Which pressure brings Zr3HfS8 (I-42m) to the desired lattice parameter a

I looked for the pressure at which Zr3HfS8 (I-42m) has a lattice parameter a of 6.239 Å, allowing 0.001 Å either way, using PET-MAD-S 1.6 in UPET. Only the settings 0, 0.5, 1 and 1.5 GPa can be run, and no values in between.

The starting point was 0.5 GPa, where the result was 6.231 Å.

With the result too low, I relied on the fact that pressure usually shortens the lattice parameters. That points towards 0 GPa, which gave 6.239 Å.

As this is within the tolerance, no further runs were needed. The search took two runs in total.